A search among crystals of space group I4/mmm that contain aluminium for a prescribed maximum zone-centre phonon frequency without LO shift

Among 10 crystals of space group I4/mmm that contain aluminium, a crystal is sought whose maximum zone-centre phonon frequency without LO shift equals 403.8 cm⁻¹ to within 6.0 cm⁻¹. Candidates are calculated one after the other with r2SCAN in VASP.

For each candidate, the volume per atom has been obtained in earlier calculations. These values are as follows.

```
candidate  volume per atom (Å³)
Al2Mo                      15.2
Cr2Al                      12.3
AlCd2                      21.1
Al3Mo                      14.9
VAl3                       14.4
AlTc2                      13.9
AlRh2                      13.5
Sc3AlN4                    10.8
Al2Ni                      13.0
NbAl3                      15.7
```

Earlier results for crystals of space group I4/mmm that contain aluminium show that those with a larger volume per atom mostly have a lower maximum zone-centre phonon frequency without LO shift. This guides the choice of candidates.

The first crystal calculated is Al3Mo, with the result 387.8 cm⁻¹. As the value falls short of the target, the next candidate is chosen with a smaller volume per atom. This is VAl3 (14.4 Å³), which yields 401.5 cm⁻¹. This crystal is therefore the one sought, and the search ends.